# Searching crystals that contain hafnium for a wanted linear thermal expansion coefficient at 300 K

The task: among 8 crystals that contain hafnium, find one with a linear thermal expansion coefficient at 300 K of 8 ×10⁻⁶/K, within 1 ×10⁻⁶/K. Each candidate takes a PBEsol calculation in VASP, run one after another. We start from the formation energy values of the candidates, which come from earlier calculations:

| candidate | formation energy (eV/atom) |
|---|---|
| Hf3SiO8 (Immm) | -3.3294 |
| HfTaC2 (P-3m1) | -0.4091 |
| HfCd (P4/nmm) | -0.1064 |
| Hf2Au (I4/mmm) | -0.4618 |
| HfNi2Sn (Heusler) | -0.5533 |
| HfNbC2 (P4/mmm) | -0.8415 |
| Hf4Ni4GeSn3 (P-43m) | -0.7016 |
| HfTaC2 (R-3m) | -0.8985 |

Earlier results for crystals that contain hafnium show that those with a higher formation energy mostly have a larger linear thermal expansion coefficient at 300 K. We use this to guide the choice.

Candidate one is HfNbC2, and its linear thermal expansion coefficient at 300 K is 6 ×10⁻⁶/K. Since the value is too low, the next candidate has a higher formation energy: HfCd with -0.1064 eV/atom, giving 12 ×10⁻⁶/K. The last two results give a linear estimate of about -0.5965 eV/atom for the formation energy. Of the remaining crystals, HfNi2Sn, at -0.5533 eV/atom, is nearest, and it gives 13 ×10⁻⁶/K. HfNi2Sn does not follow the rule of thumb, since its result is further from the target. So formation energy is only a rough guide, and the search continues. To come down, we choose Hf4Ni4GeSn3, whose formation energy is lower, at -0.7016 eV/atom. Its result is 8 ×10⁻⁶/K. This is the crystal we were looking for.